Which of 12 crystals that contain germanium comes to an effective electron mass of 0.43 mₑ, within 0.01 mₑ, is found by calculating the candidates one after another with r2SCAN in GPAW.

Earlier calculations already provide the minimum direct gap of each candidate, as listed below.

```
candidate   structure  minimum direct gap (eV)
MgHfCdGeO6         R3                    3.710
AlGeP            P3m1                    1.433
Si2GeSnO8         P-1                    3.361
In2Ge2O7        Fd-3m                    2.101
Si3Ge3N8           Pm                    4.012
Hf2GeSnO8          P2                    3.920
HfSi3Ge2N8         C2                    2.584
CaCu2GeSe4      I-42m                    1.024
ZrSi2GeO8          P3                    5.351
Na2GeO3        Cmc2_1                    4.057
SiGe2SnO8        C2/m                    2.668
GeO2             Pccn                    3.966
```

In earlier results for crystals that contain germanium, the minimum direct gap and the effective electron mass have mostly risen together, so that a larger minimum direct gap meant a larger effective electron mass. The search follows this trend.

The first candidate is GeO2, whose effective electron mass comes out at 0.40 mₑ.

Too low, so we move to a larger minimum direct gap. The choice is Na2GeO3, whose minimum direct gap is 4.057 eV, and its result is 0.43 mₑ.

This is close enough to the target of 0.43 mₑ, so this crystal is the one the search was looking for, found after two runs.